Finding the biaxial strain in the (0001) plane that gives ZrS2 (R-3m) the wanted band gap

Goal: find the biaxial strain in the (0001) plane at which the band gap of ZrS2 (R-3m) is 0.798 eV, give or take 0.004 eV. The calculations are done with LDA (VWN) in FLEUR MaX-R8.1. The crystal structures had been relaxed with r2SCAN+D3(BJ) before these calculations. Runs can only be done at the following settings: -1, -0.5, 0, +0.5 and +1 %.

The first run, at 0 %, gives 0.819 eV.

The value is too high, but one run does not show the direction. We try -1 % next and get 0.774 eV.

From a straight line through the last two points, the target should be at roughly -0.47 %. At -0.5 %, the nearest setting, we get 0.797 eV.

This is close enough to the target of 0.798 eV, which ends the search after three runs.